Calculations with AM05 in SIESTA were used to find, among 14 crystals that contain antimony, one whose effective hole mass is 1.06 mₑ, within 0.08 mₑ. One candidate was calculated at a time. Listed below is the band gap of each candidate, taken from earlier calculations.

```
candidate,band gap (eV)
AlGa3SbAs3 (Cm),0.35
Na3SbS4 (I-43m),1.69
Al3Ga3Sb2As4 (Cm),0.67
AgSbO2 (C2/m),1.52
KSbS2 (C2/c),1.51
TaAg2SbO6 (R-3),1.35
Ga8SbAsP6 (Cm),0.59
InSbSe2 (P3m1),0.58
Li2NbSbO6 (Amm2),1.17
Li3SbS4 (I-43m),1.48
Al5GaSb2As4 (P1),1.05
AlGa2SbAs2 (P1),0.50
Al3Sb2As (I-4m2),0.97
Al5InSb6 (P31m),0.91
```

In the search, use was made of earlier results for crystals that contain antimony, which show that a larger effective hole mass is mostly found together with a larger band gap.

The first calculation was done for Al3Sb2As and gave an effective hole mass of 0.18 mₑ. Too low, so the search moved to a larger band gap, choosing Li3SbS4 at 1.48 eV. It gave 0.69 mₑ. Too low a result was obtained, and the next candidate, AgSbO2, was picked for its larger band gap of 1.52 eV. Its result is 1.37 mₑ. To bring the result down, KSbS2 was taken next, as its band gap of 1.51 eV is smaller. It gave 1.08 mₑ. This lies within the tolerance, and the search was stopped after four runs, with this crystal as the result.